This section determines the share of Sr replaced by La that brings the Young's modulus of SrCa (CsCl type) to 30.79 GPa within 0.60 GPa. The calculations use PET-OMAD-S in UPET 0.3.1. The calculations cover only the settings 0, 25, 50 and 75 %.

We start the search at 50 %, which gives 33.08 GPa. The result lies above the target. Since a single run does not show the direction, we try 25 % next and obtain 30.81 GPa. This meets the target 30.79 GPa within the tolerance and ends the search after two runs.